Here's the question. At what strain along [1-100] under uniaxial stress does the minimum direct gap of AlGaIn2O6 (R3) reach 1.936 eV, within 0.007 eV? We answer it with PBE calculations in Quantum ESPRESSO 7.5. We can't pick any setting we like. We can run at -2.4, -1.2, 0, +1.2 and +2.4 %, and only there.

Start with 0 %. It comes out at 1.990 eV. That's too high. One run doesn't tell us which way to go. So we try −2.4 % next. It gives 2.013 eV.

That moved us away from the target. So next is +1.2 %, on the other side. We get 1.936 eV. That is within the tolerance. We stop here.